The search covers 13 point defects in crystals that contain indium and looks for a maximum gap near the Fermi level of 0.338 eV, allowing 0.060 eV. Candidates are calculated singly with PBEsol, using VASP. The table below lists the change in volume per atom of each candidate, as known from earlier calculations.

| candidate | crystal structure | defect | change in volume (%) |
|---|---|---|---|
| ScInO3 | R3c | Ti-doped, cell of 40 atoms | -0.841 |
| AlInP2 | P-4m2 | 10% Sn | 0.010 |
| Sc4InN5 | R-3m | C-doped, cell of 30 atoms | 0.727 |
| GaIn3P4 | P-43m | Si-doped, cell of 32 atoms | 0.432 |
| Ga3InN4 | Pmn2_1 | 16.7% Sn | 5.452 |
| AlGaIn2O6 | Cm | Si-doped, cell of 30 atoms | 0.455 |
| AlGa2In3P6 | P3m1 | Cd-doped, cell of 36 atoms | 0.936 |
| ScIn3N4 | P-43m | O-doped, cell of 32 atoms | 0.645 |
| Ga2In2AsP3 | Pm | 12.5% Cd | 1.086 |
| Y2Sc2InN5 | R3m | Hg-doped, cell of 40 atoms | 0.631 |
| In2O3 | R-3c | 12.5% Si | -4.007 |
| Al5InP6 | C222 | Te-doped, cell of 24 atoms | 2.407 |
| In4AsP3 | P-43m | Se-doped, cell of 32 atoms | 1.190 |

In earlier results for point defects in crystals that contain indium, crystals whose change in volume per atom is larger mostly have a maximum gap near the Fermi level that is smaller, which serves as a guide for the selection.

Starting the search, Si-doped AlGaIn2O6 is calculated first and gives 1.730 eV. Since the result lies above the target, a crystal with a larger change in volume per atom is taken next: Ga3InN4 with 16.7% Sn, at 5.452 %, which gives 0.379 eV. With this value the crystal meets the requirement, and no further candidates need to be calculated.